Our task is to locate the pressure that brings the volume per atom of TeBr2 (rutile) to 37.203 Å³, within 0.400 Å³, by means of r2SCAN+D3(BJ) calculations in GPAW. Only the settings 0, 1, 2 and 4 GPa may be used for runs. Intermediate values are not accessible.

Starting at 0 GPa, we obtain 42.143 Å³.
Because pressure lowers the volume per atom, a result that is too high tells us on which side of the current setting to look. The next run uses 2 GPa and yields 36.336 Å³.
The results at 0 GPa and 2 GPa lie on either side of the target, so we choose 1 GPa, which lies between them. This gives 38.455 Å³.
Between the neighbouring settings 1 GPa and 2 GPa the result passes through the target value 37.203 Å³, but neither setting brings it within the tolerance. The best available choice is 2 GPa, which gives 36.336 Å³. A linear estimate between the two results places the target near 1.6 GPa.